### Finding the pressure that gives WMoO6 (Imma) a chosen lattice parameter a

This part searches for a value of the pressure that brings the lattice parameter a of WMoO6 (Imma) to 7.5174 Å. Results within 0.0030 Å count as a match. The method is optB88-vdW, and the program is CP2K. Runs are possible only at the following settings: 0, 2, 4 and 6 GPa.

The search begins at 4 GPa. Here the result is 7.4808 Å. So far the result is too low. Since pressure usually shortens the lattice parameters, the next setting should be 0 GPa. The run with 0 GPa gives 7.5181 Å.

The target of 7.5174 Å is met within the tolerance. The search took two runs. An interpolation between the runs gives about 0.08 GPa for exactly 7.5174 Å.